The question addressed was at what shear strain between [001] and [010] the mean nearest-neighbour distance of TiNbMo2 (C2/m) would be 2.6856 Å, with a tolerance of 0.0020 Å. It was answered by a series of PBEsol calculations in VASP. Runs were possible only at the following settings: 0, +1.5, +3 and +4.5 %.

The initial setting was 0 %, for which 2.6954 Å was obtained.

Because the opening run sat at an extreme of the range and its result exceeded the target, the search continued from the one side left open. Setting +1.5 % was tried next and yielded 2.6844 Å.

As this was within the tolerance, the search stopped at that point.